**SrHfCu2Sb4 (P4mm): the pressure needed for a target density**

This search finds the pressure that gives SrHfCu2Sb4 (P4mm) a density of 8.57 g/cm³, within 0.03 g/cm³. Each run is a PET-MAD-S 1.6 calculation in UPET. Calculations are available only at 0, 2, 4 and 6 GPa.

Run one, at 0 GPa: 7.94 g/cm³. The current value is too low, and pressure raises the density. This points to 2 GPa as the next setting. It gives 8.19 g/cm³. Right direction, not far enough. The run at 6 GPa gives 8.59 g/cm³. The value falls within the tolerance, and no further runs are needed.